Finding the thickness of a film with (111) faces that gives Ag2O (Pn-3m) a chosen minimum direct gap

Our target is a minimum direct gap of 0.740 eV for Ag2O (Pn-3m), with a tolerance of 0.020 eV. The setting we vary is the thickness of a film with (111) faces, and each run uses PBEsol in VASP 6.6.1. Calculations are available only at the following settings: 5.4, 8.1, 10.9 and 13.6 Å.

We start at 8.1 Å and obtain 0.594 eV.

The result lies below the target. A second run at 5.4 Å is needed to find the direction, and it gives 0.732 eV.

This meets the target within the tolerance, and the search is complete after two runs.